For Zn3HgS4 (P-4m2), the question was at which biaxial strain in the (001) plane its maximum zone-centre phonon frequency without LO shift would equal 452.5 cm⁻¹, within 1.0 cm⁻¹. It was answered with Stillinger-Weber calculations run in LAMMPS. Runs were possible only at -2.4, -1.2, 0, +1.2 and +2.4 %.

The starting point was 0 %, where the value came out as 458.9 cm⁻¹.

The value was above the target. With only one run the direction was unknown, so a second run followed at +1.2 %, giving 453.1 cm⁻¹. Since this lay within the tolerance, the search was complete.